Our question: among 11 crystals of space group C2, which one has a volume per atom of 27.6 Å³, to within 0.7 Å³? Each candidate is calculated separately with PBE in the unnamed plane-wave code.

The table below gives the mean atomic mass of each candidate, which we know beforehand.

| candidate | mean atomic mass (u) |
|---|---|
| YSc2AlSi4O14 | 24.64 |
| CuAuSn4Bi4 | 157.13 |
| Fe3RuN | 56.52 |
| HfSi2GeO8 | 36.27 |
| Hf3GeO8 | 61.34 |
| Sc2B2S5O | 28.78 |
| Cd2Sn2As3P | 89.75 |
| Ga3In2N5 | 50.88 |
| Si2GeO6 | 24.98 |
| CsNiAs2Te7 | 112.24 |
| Cu2As2O7 | 35.36 |

Earlier results tell us something helpful about crystals of space group C2: those with a higher mean atomic mass mostly have a larger volume per atom. We let this guide the search. Our first calculation is for HfSi2GeO8, with a result of 18.1 Å³. To bring the value up toward the target, we try Cd2Sn2As3P, with a higher mean atomic mass of 89.75 u. The result is 28.6 Å³. Too high. The next candidate should have a lower mean atomic mass, so we take Hf3GeO8, at 61.34 u, and get 28.1 Å³. This is within the tolerance of the target, so this crystal is the one we were looking for.